Which of the crystals with the wurtzite structure comes closest to a target maximum zone-centre phonon frequency without LO shift

Among 12 crystals with the wurtzite structure, which one reaches a maximum zone-centre phonon frequency without LO shift of 226 cm⁻¹, within 30 cm⁻¹? Candidates are calculated one by one with PET-OMAD-S+D3(BJ) in UPET.

From earlier calculations, the volume per atom of each candidate is already known:

| candidate | volume per atom (Å³) |
|---|---|
| AlAs | 22.249 |
| InP | 24.684 |
| AlN | 10.278 |
| BeO | 6.758 |
| BN | 5.811 |
| InSb | 33.343 |
| GaAs | 21.980 |
| InN | 15.228 |
| InAs | 27.369 |
| GaSb | 27.450 |
| GaN | 11.186 |
| CdSe | 27.264 |

Among crystals with the wurtzite structure, a larger volume per atom mostly goes with a lower maximum zone-centre phonon frequency without LO shift, at least in earlier results. That is a useful guide here.

For InP, the first candidate, the calculation gives 337 cm⁻¹. Since the result is above the target, I picked GaSb, with a larger volume per atom of 27.450 Å³, and got 225 cm⁻¹. This crystal matches 226 cm⁻¹ within tolerance, which ends the search.